A target Sommerfeld coefficient among crystals that contain silicon

There are 14 crystals that contain silicon to choose from. We want a Sommerfeld coefficient of 5.53 mJ/(K²·mol of atoms), with a tolerance of 0.40 mJ/(K²·mol of atoms). w2dynamics computes one candidate at a time with PBEsol+DMFT. All structures had been relaxed with PBEsol before this step. The calculations assume a paramagnet at 600 K. The table gives the quasiparticle mass enhancement for each candidate. These values come from earlier calculations.

| candidate | mass enhancement |
|---|---|
| WMoSi2C4 (P3m1) | 1.1 |
| MnSi2 (P4/mmm) | 1.2 |
| Pd2Si (antifluorite) | 1.0 |
| Mn5CoSi6 (Immm) | 2.6 |
| HfPdSi (Pnma) | 1.0 |
| FeCo3Si2 (C2/m) | 1.9 |
| Fe6Si2B (P-62m) | 3.1 |
| CaCo2Si2 (I4/mmm) | 1.2 |
| MgCo2Si (Heusler) | 1.4 |
| CdCo6Cu2Si3 (Cmmm) | 1.5 |
| MnSi (P2_13) | 1.8 |
| V4Fe7RhSi4 (P-43m) | 1.8 |
| TiSi2 (Fddd) | 1.1 |
| Ni2Si (antifluorite) | 1.2 |

Among crystals that contain silicon, a larger quasiparticle mass enhancement mostly goes with a larger Sommerfeld coefficient. Earlier results show this. We use it to pick the next candidate.

The first calculation is for Mn5CoSi6. It yields 10.75 mJ/(K²·mol of atoms). Too high. The next candidate needs a smaller quasiparticle mass enhancement. We take MnSi, at 1.8. The result is 5.37 mJ/(K²·mol of atoms). This matches the target of 5.53 mJ/(K²·mol of atoms). The crystal sought is found after two runs.